The study seeks the biaxial strain in the (10-10) plane at which AlAs (wurtzite) has a maximum zone-centre phonon frequency without LO shift of 371 cm⁻¹, within 1 cm⁻¹. We run SevenNet-l3i5+D3(BJ) in SevenNet 0.13.0 to find it. Runs are available at -3, -2, -1 and 0 % and at no other setting.

The first run, at 0 %, gives 363 cm⁻¹.
The opening run at the edge of the range returns a value below the target. That leaves settings on one side only, and -1 % comes next, with a result of 369 cm⁻¹.
The value moves toward the target without reaching it, so the next run goes further, to -2 %, and yields 374 cm⁻¹.
Between -2 % and -1 %, two adjacent settings, the result passes through 371 cm⁻¹. Neither setting comes within the tolerance, and the search ends here. -1 % lies closest with 369 cm⁻¹. A straight line through both results meets the target at about -1.4 %.